A search was made for the biaxial strain in the (0001) plane that brought the volume per atom of ZrWC2 (P-6m2) to 12.236 Å³, within 0.040 Å³, using calculations with PET-OMat-S in UPET 0.3.1. The calculations were restricted to -2, -1, 0, +1 and +2 %, and no other settings were available.

A first calculation was carried out at 0 % and gave 11.852 Å³. The current value was too low, and because stretching a crystal usually gives it more volume, the search turned to the side this implied. At +1 % the result was 12.047 Å³. From a linear estimate based on the last two runs, the target was expected at about +2.0 %. The next run, at +2 %, gave 12.252 Å³. As this was within the tolerance, the search stopped at that point.

The table below lists each of these runs in the order in which it was performed.

```
strain (%)  volume per atom (Å³)
0                         11.852
1                         12.047
2                         12.252
```